Finding the pressure that gives TiO2 (P6_3/mmc) a chosen change in volume per atom

Our task is to find the pressure for which the change in volume per atom of TiO2 (P6_3/mmc) comes to -7.36 %, allowing a deviation of 0.30 %. The calculations are done with PBEsol+U in SIESTA. The available settings are 2, 4, 6 and 8 GPa. Any answer therefore has to be one of these values.

The first run, at 2 GPa, gives -2.06 %.

We started at the edge of the range of settings. That result was too high, which left only the settings on one side as candidates. Of these, 4 GPa came next, with a result of -3.93 %.

A straight line through the last two runs reaches the target at about 7.7 GPa. The nearest available setting is 8 GPa, which gives -7.22 %.

This meets the target within the tolerance, and the search stops here. All together, three runs were made.

All runs mentioned so far appear below, listed in the order they were made.

| pressure (GPa) | change in volume (%) |
|---|---|
| 2 | -2.06 |
| 4 | -3.93 |
| 8 | -7.22 |